**Matching a wanted volume per atom among crystals of space group R3m**

We look among 14 crystals of space group R3m for a volume per atom of 13.59 Å³, within 1.00 Å³. The volume per atom is computed for a single candidate at a time, using PBE in VASP. For each candidate, the table shows its known mean atomic mass.

```
candidate  mean atomic mass (u)
PbTe                     167.40
ZrBrCl3                   55.50
GaInPb3                  161.23
CdTeSe3                   95.38
SiN                       21.05
Zr2B                      64.42
GaInO                     66.85
NaCNO                     16.25
GeSn3Te4                 117.39
LuF4                      50.19
Li4Ge2B                   26.26
Be4TeSe3                  50.07
ZrAl3B3N                  27.33
ZrSi7                     35.98
```

The choice follows a trend seen in earlier results for crystals of space group R3m. In these crystals, the volume per atom mostly rises with the mean atomic mass. A higher mean atomic mass usually means a larger volume per atom.

First up is GeSn3Te4, with a volume per atom of 32.42 Å³. To bring the value down, we need a lower mean atomic mass. ZrSi7 has 35.98 u and gives 16.17 Å³. Fitting a straight line to the last two results gives a mean atomic mass of about 23.05 u. So SiN is next, at 21.05 u. Its result is 12.30 Å³. A linear estimate puts the ideal mean atomic mass at about 26.03 u. Among those left, Li4Ge2B is nearest with 26.26 u. It gives 13.39 Å³. The result is within the tolerance of the target value. This crystal is the answer.